For TaNb3C2N2 (Pmm2), the biaxial strain in the (001) plane giving a volume per atom of 11.42 Å³, within 0.01 Å³, is located through r2SCAN calculations in VASP 6.6.1. Only the following settings are available for runs: 0, +0.5, +1 and +1.5 %.

The first run, at 0 %, gives 11.17 Å³. Stretching a crystal usually gives it more volume. As the value is too low, +1 % is the next setting to try. It gives 11.33 Å³. A linear estimate from the last two runs puts the target at about +1.56 %. The run at +1.5 %, the closest setting, gives 11.42 Å³. With this result inside the tolerance, the search ends. It took three runs.